# Fermi velocity of TaSe2 (CdI2 type) as a function of biaxial strain in the (0001) plane, and where it meets the target

The question here is at which biaxial strain in the (0001) plane the Fermi velocity of TaSe2 (CdI2 type) reaches 6.28 ×10⁵ m/s, within 0.04 ×10⁵ m/s. I answered it with PBE+D3(BJ) calculations in GPAW 26.7.0. Keep in mind that we can run it at -2.25, -1.5, -0.75 and 0 %, and at no other setting.

The first run, at 0 %, gave 5.72 ×10⁵ m/s.
Next comes -1.5 %, with a result of 6.21 ×10⁵ m/s. The reason for this choice is that the first run, at an end of the available settings, gave a value that was too low, which leaves only one side open.
That step went the right way but not far enough, so the next run was at -2.25 %, further on. It gave 6.39 ×10⁵ m/s.
Neither -2.25 % nor -1.5 % gives a result within the tolerance, although they are neighbouring settings and 6.28 ×10⁵ m/s lies between their results. Of the two, -1.5 % comes closest, at 6.21 ×10⁵ m/s. Drawing a straight line between the two results puts the target at about -1.79 %.